Let's find, for SrCeO3 (P3m1), the biaxial strain in the (0001) plane at which the band gap is 2.103 eV, allowing 0.006 eV either way. The calculations are done with r2SCAN in VASP. The runs available to us cover 0, +0.8, +1.6 and +2.4 %, and nothing in between.

Starting with 0 %, the result is 2.182 eV.

Look at where we started: an end of the range, and the value was already too high. Only one direction is left, so we go to +0.8 %, which gives 2.141 eV.

If the change were linear, the target would be at about +1.54 %. Nearest to that is +1.6 %, and the run there gives 2.099 eV.

So we are within the tolerance of the target and can stop here.